Calculations with PBE in VASP 6.6.1 are used to find the pressure at which the minimum direct gap of SiGeO4 (P6_3mc) matches 5.060 eV, with a tolerance of 0.050 eV. Structural relaxation had been carried out beforehand with PBEsol, and the resulting structures were used without further change. Runs were possible at 0, 5, 10 and 20 GPa only, and the discussion below is confined to these settings.

As a starting point, the calculation at 0 GPa gives 4.000 eV. An extreme setting was chosen for the first run, and the result falls short of the target. Consequently the search is confined to one side of the range. The next run, at 10 GPa, returns 4.701 eV. Although the change went the right way, it fell short of the target, so the setting is advanced to 20 GPa. The result there is 5.094 eV. The result agrees with the target of 5.060 eV to within the tolerance, so no further runs are required.